In this part I wanted to find out at which biaxial strain in the (0001) plane the mean nearest-neighbour distance of CoBiO3 (R3c) reaches 2.014 Å, within 0.002 Å. To answer this I ran calculations with LDA in CP2K. I could only run the calculations at -2, -1, 0, +1 and +2 %.

At −1 %, where I began, the value came out as 1.984 Å. The value so far was too low. Since stretching a crystal usually moves its atoms apart, I moved to 0 %, which gave 1.994 Å.

From a linear estimate based on the last two runs, the target should be at about +2.0 %. I ran the closest available setting, +2 %, and got 2.015 Å. Because this result is within the tolerance of the target, I did not need any further runs.